### Which of the crystals that contain platinum has the wanted elastic constant C33

I looked for an elastic constant C33 of 148 GPa, within 10 GPa, among 9 crystals that contain platinum. Each candidate was calculated in turn, using PBE in the unnamed plane-wave code. Below is what earlier calculations give for the volume per atom of each candidate.

| candidate | volume per atom (Å³) |
|---|---|
| Al3CuPt (P3m1) | 15.79 |
| Cs4PtRuF12 (P-3m1) | 20.31 |
| InPt5Pb (P4/mmm) | 18.60 |
| LaAl3Pt (I4mm) | 20.62 |
| ZnAgPt2 (P4/mmm) | 15.59 |
| In4AuPt (R-3m) | 23.64 |
| Mn6PtIr (P-6m2) | 11.81 |
| FeHgPt2 (P4/mmm) | 16.10 |
| Rb2PtBr3Cl3 (R3m) | 32.35 |

For crystals that contain platinum, earlier results show a clear trend. A larger volume per atom usually means a lower elastic constant C33. So I picked candidates with that in mind.

The first run was for Mn6PtIr. It gave an elastic constant C33 of 574 GPa. Too high. Next was In4AuPt, with a larger volume per atom of 23.64 Å³. The result was 102 GPa. Drawing a straight line through the last two points gives a volume per atom of roughly 22.49 Å³. LaAl3Pt, at 20.62 Å³, is the nearest one left. It gave 151 GPa. That matches 148 GPa within the tolerance. This is the one. It took three runs.